We search 9 crystals that contain nitrogen for one with a shear modulus of 104.92 GPa (to within 5.00 GPa), calculating candidates one by one with PET-OMat-S in UPET 0.3.1.

For each candidate, the formation energy is already known from earlier calculations:

```
candidate          formation energy (eV/atom)
LaInN2 (P4/mmm)                       -0.4467
Be3BiN (Pmmm)                          0.0268
Sc4In3N7 (Cm)                         -0.9731
Cr2WMoN4 (Cm)                         -0.4621
Hf2W2CN3 (P-6m2)                      -0.7242
Zr2HfCN2 (I4/mmm)                     -1.5763
Ga3InSb2N6 (P31m)                      0.1106
Y2Sc5N7 (R-3m)                        -1.8755
YGaN2 (P-4m2)                         -0.8543
```

In earlier results for crystals that contain nitrogen, candidates with a higher formation energy were mostly those with a lower shear modulus. This informs which one we try next.

Cr2WMoN4 comes first, and its shear modulus is 190.35 GPa.

To bring the value down, the search moves to a higher formation energy and takes Ga3InSb2N6 (0.1106 eV/atom), which gives 23.30 GPa.

A linear estimate from the last two points suggests a formation energy near -0.1692 eV/atom. Of those left, Be3BiN, at 0.0268 eV/atom, comes closest and yields 42.31 GPa.

The result is below the target. Next is LaInN2, with a lower formation energy of -0.4467 eV/atom, giving 58.48 GPa.

The search ends without a hit. Going by the results so far and the rule we followed, the formation energy of the wanted crystal should lie between -0.4621 eV/atom and -0.4467 eV/atom. None of the untried candidates meets this. For reference, the nearest result was 58.48 GPa, for LaInN2.